## Candidates among crystals that contain indium with a prescribed effective hole mass

A crystal with an effective hole mass of 0.928 mₑ, to within 0.040 mₑ, is to be found among 9 crystals that contain indium. Each candidate is calculated in turn with PW91 in FLEUR. The geometries were taken from an earlier relaxation with PBEsol.

The minimum direct gap of each candidate, known from earlier calculations, is listed in the following table.

<table>
<tr><th>candidate</th><th>structure</th><th>minimum direct gap (eV)</th></tr>
<tr><td>Y3Sc2InN6</td><td>P2/m</td><td>0.57</td></tr>
<tr><td>InAlSb2</td><td>P3m1</td><td>0.41</td></tr>
<tr><td>InP</td><td>zinc blende</td><td>0.63</td></tr>
<tr><td>Na3In2F5</td><td>I4/mmm</td><td>1.97</td></tr>
<tr><td>ScInN2</td><td>R-3m</td><td>2.62</td></tr>
<tr><td>ScInN2</td><td>P-4m2</td><td>2.00</td></tr>
<tr><td>GaInAg2O4</td><td>P2/m</td><td>0.48</td></tr>
<tr><td>ScInN2</td><td>R3m</td><td>1.41</td></tr>
<tr><td>InAlN2</td><td>P-4m2</td><td>1.17</td></tr>
</table>

In the earlier results for crystals that contain indium, the effective hole mass was mostly larger for crystals whose minimum direct gap is larger. This trend guided the order in which candidates were examined.

For the first candidate, InAlSb2, a value of 0.086 mₑ is found. Since the value is too low, a candidate with a larger minimum direct gap is chosen. Na3In2F5 (1.97 eV) gives 1.653 mₑ. A straight line through the last two results puts the target at a minimum direct gap of about 1.25 eV. Of the remaining candidates, InAlN2 comes closest (1.17 eV), and it gives 0.355 mₑ. The straight line through the two latest results indicates a minimum direct gap of about 1.52 eV. Among those left, ScInN2 (R3m), at 1.41 eV, is nearest. It yields 0.931 mₑ. The target 0.928 mₑ is thereby met, so this crystal was taken as the one looked for.